Which of 15 crystals of space group Fddd has a density of 8.25 g/cm³, within 0.20 g/cm³? Candidates are calculated one at a time with SevenNet-l3i5 in SevenNet 0.13.0. The following table gives the known mean atomic mass of every candidate.

```
candidate  mean atomic mass (u)
VSi2                       35.7
ZrSi2                      49.1
HfSi2                      78.2
Ag2SeO4                    51.2
Na2SO4                     20.3
K2VAgS4                    45.7
MgNi2O4                    29.4
TiSi2                      34.7
Al2Ru                      51.7
Co2B                       42.9
Cr2SiO4                    28.0
K2NbAgS4                   50.9
Na2SeO4                    27.0
Na2TeO4                    33.9
SiO2                       20.0
```

For crystals of space group Fddd, earlier results indicate that the density is mostly higher when the mean atomic mass is higher. This rule guided the next choice.

The search begins with Al2Ru, which gives 6.10 g/cm³. The result is too low, so a crystal with a higher mean atomic mass is chosen next: HfSi2, with 78.2 u. It gives 8.08 g/cm³. Since the result agrees with 8.25 g/cm³, this crystal is the one that was looked for.